## Target band gap for WGe3Pb3O12 (R3): search over biaxial strain in the (0001) plane

For WGe3Pb3O12 (R3), the biaxial strain in the (0001) plane giving a band gap of 3.565 eV within 0.009 eV is located by calculations with PBEsol in Quantum ESPRESSO. Runs can be performed at -2, -1, 0, +1 and +2 %, and at no other setting.

The first run, at 0 %, gives 3.633 eV.

This is above the target, and a single run does not show which way to go, so a second run is made at -1 %. It gives 3.593 eV.

The linear estimate from the last two runs is about -1.7 %. The run is made at -2 %, the nearest available setting, and gives 3.546 eV.

The target of 3.565 eV falls between the results for -2 % and -1 %, which are neighbouring settings. Both results miss it by more than the tolerance. The nearest is -2 %, which gives 3.546 eV. On a straight line between the two, the target corresponds to roughly -1.6 %.

The runs described above are given in the table below in chronological order.

```
strain (%)  band gap (eV)
0                   3.633
-1                  3.593
-2                  3.546
```